At which biaxial strain in the (0001) plane does the density of Al2O3 (R-3c) come to 4.111 g/cm³, within a tolerance of 0.009 g/cm³? To answer this, a series of PBEsol calculations was run in SIESTA. Calculations are available only at -3, -2, -1 and 0 %, so the answer can be given only in terms of these settings.

A first calculation at 0 % gives a value of 3.930 g/cm³. The present value is too low. Given that stretching a crystal usually lowers its density, the appropriate step is towards -1 %, and the run at that setting returned 3.989 g/cm³. The last two runs, joined by a straight line, suggest that the target lies at about -3.1 %. The next run therefore uses -3 %, the nearest setting available, and gives 4.112 g/cm³. With this value inside the tolerance, the search is complete, having taken three runs in total.